Runs with PET-OMat-S in UPET are used to find the strain along [001] under uniaxial stress at which Fe5Co4Pt (P4/mmm) has a volume per atom of 12.07 Å³, to within 0.01 Å³. Calculations are available only at the following settings: 0, +1.2, +2.4 and +3.6 %.

The first run, at 0 %, gives 11.98 Å³. Because stretching a crystal usually gives it more volume, a value that is too low points the search towards +2.4 %, where the result is 12.04 Å³. Drawing a straight line through the last two results gives about +3.6 % for the target. The run is made at +3.6 %, the nearest available setting, and yields 12.07 Å³. That is within the tolerance: +3.6 % gives 12.07 Å³, and three runs were needed in all.